It was to be determined which of 14 crystals that contain indium has an elastic constant C11 of 78 GPa within 9 GPa. Candidates were calculated one after the other using MACE at the MACE-MPA-0 level. From earlier calculations, the following values of formation energy are available for the candidates.

```json
[
  {"candidate": "GaIn3Sb4", "structure": "P-43m", "formation energy (eV/atom)": -0.1258},
  {"candidate": "ScInS2", "structure": "R3m", "formation energy (eV/atom)": -1.3025},
  {"candidate": "Sc5InN6", "structure": "P-3m1", "formation energy (eV/atom)": -1.5763},
  {"candidate": "MgIn2GeO6", "structure": "P-6m2", "formation energy (eV/atom)": -1.8352},
  {"candidate": "ScIn2BiO6", "structure": "P-3m1", "formation energy (eV/atom)": -2.0254},
  {"candidate": "Ga3InSb4", "structure": "R3m", "formation energy (eV/atom)": -0.1389},
  {"candidate": "AlInO3", "structure": "P6_3/mmc", "formation energy (eV/atom)": -2.4253},
  {"candidate": "AlGa2InO6", "structure": "P-3m1", "formation energy (eV/atom)": -2.1218},
  {"candidate": "In3Te2S", "structure": "I4/mmm", "formation energy (eV/atom)": -0.3225},
  {"candidate": "Mg2Ga3InO8", "structure": "R-3m", "formation energy (eV/atom)": -2.1991},
  {"candidate": "YInCu2O4", "structure": "P-3m1", "formation energy (eV/atom)": -1.8804},
  {"candidate": "InNiCu2", "structure": "F-43m", "formation energy (eV/atom)": -0.0124},
  {"candidate": "Ga4InAs5", "structure": "R3m", "formation energy (eV/atom)": -0.3106},
  {"candidate": "ScInO3", "structure": "R3", "formation energy (eV/atom)": -2.6211}
]
```

The selection is guided by earlier results for crystals that contain indium, in which a higher formation energy mostly went with a lower elastic constant C11.

The calculations began with ScIn2BiO6, whose elastic constant C11 came out as 205 GPa. A result above the target was obtained, so ScInS2 was selected, having a higher formation energy of -1.3025 eV/atom. The calculation gave 74 GPa. This crystal is therefore the one that was sought, and the search is ended.